At what number of layers does the minimum direct gap of AlCl3 (C2/m) come to 5.54 eV, within 0.01 eV? To find out, we ran PBE+D3(BJ) calculations in Quantum ESPRESSO at several settings. Runs are only possible at the following settings: 1, 2, 3 and 5 layers.

The first run, at 2 layers, gives 5.39 eV. Since the value is too low and one point alone gives no direction, we try 3 layers next, which yields 5.32 eV. That was the wrong direction. Going back to the other side, at 1 layer, gives 5.54 eV. This meets the tolerance, and the search is finished.